The task is to find the biaxial strain in the (111) plane at which BaB6 (Pm-3m) has a mean nearest-neighbour distance of 1.9629 Å, within 0.0020 Å. I use PBEsol calculations in Quantum ESPRESSO 7.5 for it. Keep in mind that the setup allows -1.5, 0, +1.5 and +3 % and nothing else.

The first run, at 0 %, gives 1.9363 Å. So far the value comes out too low. I choose +1.5 % next because stretching a crystal usually moves its atoms apart, and it gives 1.9483 Å.

Going by a straight line through the last two points, the target lies at about +3.3 %. So I take +3 %, the nearest setting, which gives 1.9623 Å. This meets the target 1.9629 Å within the tolerance, so no further runs are needed.